## Looking among crystals that contain tin for one with a given minimum direct gap

Out of 13 crystals that contain tin, which one has a minimum direct gap of 1.1 eV within 0.1 eV? Candidates are calculated one at a time with PBE+D3(BJ) in the unnamed plane-wave code to answer this.

Below are the candidates together with their mean atomic mass, which is known already.

| candidate | structure | mean atomic mass (u) |
|---|---|---|
| ZnSnF6 | Pm | 37.3 |
| MgSn5O6 | Cm | 59.5 |
| Zr3SnSe7S | P3m1 | 81.4 |
| ZrSnS4 | P-3m1 | 56.4 |
| TiSnS4 | P-3m1 | 49.1 |
| SnO | Cmce | 67.4 |
| Mg3Sn5O8 | P4mm | 49.7 |
| MgSnO2 | Pm | 43.8 |
| MgSnO2 | P4mm | 43.8 |
| Pt2SnS6 | P-3m1 | 77.9 |
| CdSnO2 | P4mm | 65.8 |
| HfSnS4 | P-3m1 | 70.9 |
| GeSnSe2S2 | Pm | 68.9 |

In earlier results for crystals that contain tin, those with a higher mean atomic mass have mostly had a smaller minimum direct gap, and this guides the choice here.

The search begins with Zr3SnSe7S, for which the minimum direct gap is 0.9 eV.

As the result lies below the target, the search continues with Pt2SnS6, where the mean atomic mass is lower at 77.9 u, and obtains 1.1 eV.

Since this meets the target value 1.1 eV, the search is finished.